At which biaxial strain in the (001) plane does the volume per atom of GaSb (zinc blende) reach 28.965 Å³, within 0.060 Å³? Calculations with PBEsol in Quantum ESPRESSO 7.5 can answer this. Runs were possible at a fixed set of settings only. These were 0, +1.5, +3 and +4.5 %.

At 0 %, the calculation gives 28.486 Å³. The search tries +1.5 % next and gets 28.956 Å³. The reason for this choice is simple. The value was too low, and stretching a crystal usually gives it more volume. That meets the target of 28.965 Å³, so the search is over.